We look for the biaxial strain in the (0001) plane that brings the density of Ge7Sn (R3) to 5.66 g/cm³, within 0.01 g/cm³, using GFN1-xTB calculations in tblite. We can compute the crystal only at 0, +1.2, +2.4 and +3.6 %.

Starting at 0 %, we get 5.73 g/cm³. The current value is too high. It is known that stretching a crystal usually lowers its density, so the search shifts to +2.4 % and finds 5.58 g/cm³. Fitting a straight line to the last two runs, we expect the target at about +1.1 %. The run at +1.2 %, the nearest setting, returns 5.66 g/cm³. This one is within the tolerance, and the search finishes.